Objective: a density of 4.83 g/cm³ ± 0.01 g/cm³ for ZnSiAs2 (I-42d), reached by adjusting the biaxial strain in the (100) plane. Method: PBEsol+U, run in VASP. Only -3, -2, -1 and 0 % are available as settings for the runs.

A first run at 0 % gives a value of 4.78 g/cm³. The result so far is too low, and stretching a crystal usually lowers its density. On that basis the search continues with −1 %, which returns 4.83 g/cm³. −1 % gives 4.83 g/cm³, which is within tolerance. The search is complete after two runs.